A formation energy of −1.2391 eV/atom, within 0.0600 eV/atom, is looked for among 12 crystals that contain manganese. Candidates are calculated singly with PBEsol in GPAW.

Known values of mean atomic mass for all candidates are given in the following table.

```
candidate	mean atomic mass (u)
Mn2Cu2SbAs (P4mm)	72.27
ZrMn2SnO6 (R3)	41.58
Mn3Co3Sn2 (P4mm)	72.38
MnFeCo2Ni2Pd2 (Pmmm)	69.86
Mn3Cd2Re3Ge4 (Cmmm)	103.23
MnGa (P2_13)	62.33
Mn3Fe3Ge2 (P-6m2)	59.70
MnZnSe2 (P3m1)	69.56
Mn2Se3 (R-3c)	69.36
MnCo5NiPt (Immm)	75.42
MnFe4Co3 (P4/mmm)	56.89
Mn3Hg2O8 (C2/m)	53.38
```

For crystals that contain manganese, earlier results indicate that the formation energy is mostly higher when the mean atomic mass is higher. This trend was applied when selecting candidates.

First, Mn2Se3 is tried, giving −0.4013 eV/atom. The value lies above the target, and a candidate with a lower mean atomic mass is taken: MnFe4Co3 (56.89 u), which gives 0.0160 eV/atom. With MnFe4Co3, the result moved away from the target instead of toward it. The mean atomic mass is evidently not all that counts, and further candidates are tried. Since the value is too high, a lower mean atomic mass is looked for. ZrMn2SnO6 (41.58 u) is chosen and gives −2.0335 eV/atom. The linear estimate from the last two results is a mean atomic mass of about 47.51 u. The remaining candidate nearest to that is Mn3Hg2O8, at 53.38 u, and it gave −1.2809 eV/atom. This crystal matches the target of −1.2391 eV/atom within the tolerance and is taken as the result of the search.